Among 11 crystals of three elements, the aim is to find one whose minimum direct gap equals 5.28 eV to within 0.20 eV. Candidates are calculated one after another with MN15-L in VASP. The structures were taken from an earlier relaxation with r2SCAN.

The mean atomic mass of each candidate is already known and is listed below.

```
candidate,structure,mean atomic mass (u)
ScAlO3,R-3c,24.0
CdSO4,Cmcm,34.7
CaSO4,Cmcm,22.7
GeSnO4,Pmmm,42.6
BaPdS3,P6_3/mmc,68.0
Al4GaAs5,I-4,55.2
ZnSnO3,R3c,46.4
KNbO3,R-3,36.0
HgCdTe2,P3m1,142.1
ZnGeO3,R-3,37.2
LiNbO3,R3c,29.6
```

For crystals of three elements, earlier results indicate that the mean atomic mass and the minimum direct gap mostly move in opposite directions: a higher mean atomic mass tends to accompany a smaller value of minimum direct gap. The choice of candidates follows this.

The calculation for LiNbO3, taken first, yields 4.33 eV. To raise the value, the next candidate is CaSO4, with a lower mean atomic mass of 22.7 u. Its result is 5.29 eV. The crystal therefore meets the requirement, and no further candidate is examined.